From a set of 14 crystals that contain arsenic, a crystal with an effective hole mass of 0.113 mₑ, within 0.020 mₑ, is to be found by successive r2SCAN calculations with VASP. The following table lists the candidates together with their band gap, taken from earlier calculations.

```
candidate              band gap (eV)
AlInAs2 (P3m1)                   1.1
Al3Ga3Sb2As3P (P31m)             1.2
AlGa2SbAs2 (I-4m2)               0.7
B6As (R-3m)                      2.9
AlGa7In4As6P6 (P1)               0.8
Ga6Sb4AsP (Cm)                   0.4
PbSbAsO6 (P312)                  2.7
BaSrAs2O6 (Cm)                   1.6
AlGaIn2Sb2As2 (P-4m2)            0.4
Ca4BiAsO (Cmcm)                  1.4
Al5As2P2N (R3m)                  0.4
Al5GaSb2As4 (Pmm2)               1.3
Al3GaIn2Sb5As (Cm)               0.6
AlGa2Cd3As3Se3 (Cm)              1.0
```

Among crystals that contain arsenic, a larger effective hole mass has mostly been found together with a larger band gap in earlier work. The selection is guided accordingly.

The first candidate, Ga6Sb4AsP, yields an effective hole mass of 0.077 mₑ.

As the result is too low, Al3GaIn2Sb5As is calculated next, its band gap of 0.6 eV being larger. It yields 0.122 mₑ.

The target of 0.113 mₑ is thus met by this crystal, and no further candidates were examined.